The question is which of 14 crystals that contain nickel has an elastic constant C44 of 130 GPa, within 4 GPa. Candidates were calculated one after another with PET-OMat-S using UPET 0.3.1.

Earlier calculations have provided the volume per atom for each candidate. These values are given below.

| candidate | volume per atom (Å³) |
|---|---|
| Al2CoNi5 (I4/mmm) | 11.3 |
| Fe2CoNi2Pt3 (R3m) | 13.2 |
| Fe4Co5Ni (P4/mmm) | 11.3 |
| InNi9Sn2 (P-6m2) | 14.1 |
| NiCu2Ru (P4/mmm) | 12.2 |
| NiReP (P-62m) | 12.1 |
| YNi2P2C (I4/mmm) | 13.5 |
| NiCu (CsCl type) | 11.2 |
| Al2NiAg (R3m) | 15.0 |
| VNi2Pb (Heusler) | 14.5 |
| Fe3Ni2 (R-3m) | 11.4 |
| Mn2NiAu (P4/mmm) | 14.3 |
| Cs4MnNi3F12 (R-3m) | 16.9 |
| Al4NiRhRu2 (R-3m) | 13.1 |

The selection was guided by earlier results for crystals that contain nickel, in which a larger volume per atom is mostly accompanied by a lower elastic constant C44.

The calculation for Al2NiAg, taken first, gave 42 GPa. Too low a result led to the choice of a crystal with a smaller volume per atom, namely NiCu (11.2 Å³), which yielded 128 GPa. With this, the sought crystal was found after two runs in total.